This search looks for the pressure at which ScGaIn2N4 (Cm) has a band gap of 2.25 eV, within 0.01 eV. Each run uses HSE06 in VASP 6.6.1. Before these calculations, all structures had been relaxed with PBEsol. Runs are available only at 0, 2.5, 5 and 7.5 GPa.

Starting at 0 GPa, the calculation gives 2.10 eV.

The starting setting was the most extreme one available. Its value fell short of the target. Settings on the far side do not exist, so the search moved the other way. With 5 GPa, the value is 2.25 eV. The target is met at 5 GPa, with 2.25 eV.